Pressure required for a target lattice parameter c in Cd2Bi (P6_3/mmc)

We want to find the pressure that brings the lattice parameter c of Cd2Bi (P6_3/mmc) to 6.07 Å, within 0.01 Å. The lattice parameter c is calculated with PBE, using Quantum ESPRESSO. The available settings are limited to 0, 1.5, 3 and 6 GPa, and no runs are possible between or beyond them.

We start at 3 GPa, which gives 6.14 Å.
The value so far is too high. Since pressure usually shortens the lattice parameters, the next run moves to 6 GPa, which gives 6.07 Å.
This is within the tolerance, so the search ends here after two runs.